**Screening crystals of space group P-43m that contain tellurium for a target volume per atom**

The task is to find, among 16 crystals of space group P-43m that contain tellurium, one whose volume per atom is 36.2 Å³ to within 0.7 Å³. Each candidate is calculated separately with PBE in VASP 6.6.1. The following table gives the known mean atomic mass for each candidate.

```
candidate  mean atomic mass (u)
Tl4Te                    189.02
LaTe4                    129.86
Be4Te3S                   56.36
Bi4Te                    192.70
Zn3CdTe4                 102.37
Mg3BeTe4                  74.04
MgTe4                    106.94
BeCd3Te4                 107.08
ZnBe3Te4                  75.35
HfTe4                    137.78
Cd3HgTe4                 131.03
MnBe3Te4                  74.05
Cd3Te5                   121.90
SiTe7                    115.16
Mg3ZnTe4                  81.09
PdTe5                    124.07
```

Earlier results for crystals of space group P-43m that contain tellurium show that those with a higher mean atomic mass mostly have a larger volume per atom. This guides the choice. Our first choice is Mg3ZnTe4, and its volume per atom is 33.2 Å³. This is too low, so the next candidate should have a higher mean atomic mass: Zn3CdTe4, with 102.37 u. It gives 31.1 Å³. For Zn3CdTe4, the value went the wrong way, contrary to the rule of thumb. The mean atomic mass clearly does not decide everything, and we go on. To bring the value up, we pick a crystal whose mean atomic mass is higher: Cd3HgTe4, at 131.03 u. The result is 36.4 Å³. This crystal meets the target of 36.2 Å³ within the tolerance, so it is the one we wanted.